The question is which of 10 crystals that contain boron has a mean nearest-neighbour distance of 1.8861 Å, within 0.0200 Å. The mean nearest-neighbour distance is calculated one candidate at a time with PBE+D3(BJ) in the unnamed code.

For every candidate, the mean atomic mass is known in advance. It is listed below.

| candidate | structure | mean atomic mass (u) |
|---|---|---|
| AlBN2 | Amm2 | 16.45 |
| Al2B2P3N | Imm2 | 22.81 |
| Al3B5P8 | P3m1 | 23.92 |
| AlBAs2 | Amm2 | 46.91 |
| ScB5P6 | Amm2 | 23.74 |
| AlBP2 | Amm2 | 24.93 |
| B4PN3 | P3m1 | 14.53 |
| AlB5N6 | P-6m2 | 13.76 |
| AlBN2 | P-3m1 | 16.45 |
| InB5N6 | P3m1 | 21.08 |

Earlier results for crystals that contain boron show that those with a higher mean atomic mass mostly have a larger mean nearest-neighbour distance. This trend guides the choice of candidates.

We start with Al2B2P3N. The calculation gives 1.8532 Å. The result falls short of the target. So we choose Al3B5P8, whose mean atomic mass is higher at 23.92 u. Its result is 2.0386 Å. The target is lower than this result. A candidate with a lower mean atomic mass is therefore chosen. ScB5P6, at 23.74 u, gives 1.9000 Å. This matches the target of 1.8861 Å within the tolerance. It is the crystal that was sought.